Tuning the mean nearest-neighbour distance of In4SbAs3 (P-43m) through the biaxial strain in the (001) plane

To find the biaxial strain in the (001) plane that gives In4SbAs3 (P-43m) a mean nearest-neighbour distance of 2.7289 Å (within 0.0009 Å), I ran MACE 0.3.16 with MACE-MPA-0 at several settings. The calculations can only be done at 0, +1, +2 and +3 %, so those are the values to pick from.

I started at 0 %. That gave 2.7172 Å. The value so far is too low. We know that stretching a crystal usually moves its atoms apart. So I tried +2 % next. It gives 2.7289 Å. This lies within the tolerance of the target. The search took two runs.